Target: a band gap of 2.455 eV for AlGa2InO6 (R3), to within 0.010 eV. Variable: biaxial strain in the (0001) plane. Calculations: WC, SIESTA 5.4.2. Calculations are available only at -1.5, -1, -0.5 and 0 %.

The search begins at 0 % with a result of 2.421 eV. Run 1 was placed at a boundary setting and returned a value below the target. All remaining candidates lie on one side of it. The next run, at -1 %, returned 2.555 eV.

With the target between the values at -1 % and 0 %, the next setting is -0.5 %, giving 2.491 eV. No available setting reaches 2.455 eV within the tolerance. The two results that enclose it come from the neighbouring settings -0.5 % and 0 %. 0 % is the closer one, with 2.421 eV. Linear interpolation places the target at about -0.24 %.